### In search of the right pressure: the volume per atom of AlH3 (R-3c)

At which pressure does the volume per atom of AlH3 (R-3c) come to 8.03 Å³, within 0.05 Å³? I tried to answer this with PBE calculations in GPAW. I could only run the calculations at 0, 1.5, 3 and 4.5 GPa, so the answer has to come from those settings.

At 0 GPa, the result is 8.42 Å³.

So far the value was too high. It is well established that pressure lowers the volume per atom, so the next setting to try was 3 GPa, and it gave 7.76 Å³.

Drawing a straight line through the last two results, I expect the target near 1.8 GPa. I ran the closest available setting, 1.5 GPa, and got 8.04 Å³.

That result lies within the tolerance, so three runs were all it took.